Here are 13 films that contain phosphorus. We want one whose electron affinity comes to 4.02 eV, within 0.03 eV. Candidates are calculated one after another with PBE in GPAW. The atomic positions and cells come from an earlier relaxation with PBEsol. Each candidate's band gap is already known from past calculations. The table gathers them in one place.

| candidate | crystal structure | film | band gap (eV) |
|---|---|---|---|
| AlGa5P6(010) | Cm | 5.8 Å | 0.395 |
| GaP(110) | zinc blende | 17.3 Å | 1.110 |
| In2CuPS2(100) | I-4m2 | 4.0 Å | 0.847 |
| Ga2AsP(11-20) | R3m | 7.8 Å | 1.107 |
| Al2AsP(010) | Pmc2_1 | 6.8 Å | 1.407 |
| AlGa2P2N(100) | Imm2 | 3.6 Å | 1.125 |
| AlGaInP3(11-20) | P3m1 | 7.9 Å | 1.380 |
| Ga2InP3(010) | Imm2 | 17.7 Å | 0.901 |
| Ga2InAsP2(010) | Imm2 | 12.0 Å | 0.646 |
| In3SbP2(100) | I-4m2 | 10.8 Å | 0.648 |
| Zn2PI(11-20) | R3m | 6.0 Å | 2.059 |
| AlP(10-10) | wurtzite | 16.7 Å | 1.806 |
| NaPF6(001) | Fm-3m | 11.7 Å | 6.877 |

Among films that contain phosphorus, a larger band gap usually goes with a smaller electron affinity. The search uses this as a guide. We start with AlP(10-10). The calculation gives 3.89 eV. That is too low, so the next candidate should have a smaller band gap. The choice is Al2AsP(010), whose band gap is 1.407 eV. It gives 3.92 eV. The result is too low. The next pick is AlGa2P2N(100), with a smaller band gap of 1.125 eV. It returns 4.06 eV. The result is too high. The next pick is AlGaInP3(11-20), with a larger band gap of 1.380 eV. It returns 4.00 eV. It lies within the tolerance, so this is the crystal that was sought. The search took four runs.